Among 11 crystals that contain tellurium, one with a bulk modulus of 40.51 GPa to within 0.80 GPa is sought. Candidates are calculated one after another, using r2SCAN in the unnamed code. For each candidate, the mean nearest-neighbour distance from earlier calculations is given in the following table.

| candidate | structure | mean nearest-neighbour distance (Å) |
|---|---|---|
| InAuTe2 | I-42d | 2.77 |
| Zn3CdTe2Se2 | Fmm2 | 2.55 |
| Zn4TeSe2S | I-42m | 2.41 |
| NaLiTe | P4/nmm | 2.92 |
| Zn3TeSeS | P3m1 | 2.44 |
| Ag2HgSnTe3S | Cc | 2.63 |
| Cu2SiTe3 | Imm2 | 2.54 |
| GaInAg2Te4 | I-4 | 2.70 |
| Zn4TeSe3 | P3m1 | 2.48 |
| Cu2GeTe3 | Imm2 | 2.57 |
| CdTe | zinc blende | 2.84 |

Within crystals that contain tellurium, earlier results associate a larger mean nearest-neighbour distance mostly with a lower bulk modulus, which guides the choice.

The search begins with Zn3CdTe2Se2, which gives 53.32 GPa. The result is too high. The next candidate therefore has a larger mean nearest-neighbour distance: GaInAg2Te4, at 2.70 Å, which gives 43.74 GPa. The last two results, taken on a straight line, reach the target at a mean nearest-neighbour distance of approximately 2.75 Å. The candidate closest to this value is InAuTe2 (2.77 Å), for which the result is 48.83 GPa. The value for InAuTe2 runs counter to the rule of thumb and moves away from the target. Factors other than the mean nearest-neighbour distance evidently contribute, and further candidates are examined. With the value too high, the next choice is NaLiTe, whose mean nearest-neighbour distance of 2.92 Å is larger. The calculation gives 24.84 GPa. From the last two results, a linear estimate locates the target at a mean nearest-neighbour distance of about 2.82 Å. CdTe, at 2.84 Å, is the closest candidate left and gives 40.33 GPa. The calculation for CdTe yields 40.33 GPa and thereby meets the target, after five runs.